### Selecting a crystal from crystals that contain vanadium by its Young's modulus

The aim is to find, among 10 crystals that contain vanadium, a crystal with a Young's modulus of 80 GPa, accepted within 10 GPa. Each candidate is calculated separately with PET-OMat-S, using UPET.

The table below lists the volume per atom of each candidate, taken from earlier calculations.

```
candidate	structure	volume per atom (Å³)
VW2Si5Ge	I4mm	13.7
V4C3N	Pm-3m	9.0
VWSi	I4mm	14.1
ZrVF6	Fm-3m	17.7
Nb2VCN2	I4/mmm	10.6
V3Al2WC2	P3m1	12.4
Nb4V2C3	P-3m1	13.2
Ta3Nb2VN6	P31m	11.3
Sc7V	P-6m2	23.2
HfTaNbVO8	Cmm2	12.2
```

For crystals that contain vanadium, earlier results indicate that the Young's modulus is mostly lower where the volume per atom is larger. The search uses this to decide which candidate to try.

The first calculation is for HfTaNbVO8. Its Young's modulus comes out as 222 GPa. To bring the value down, the next candidate should have a larger volume per atom. The choice is ZrVF6, at 17.7 Å³, which gives 83 GPa. This crystal is the one that was looked for, so the search ends here.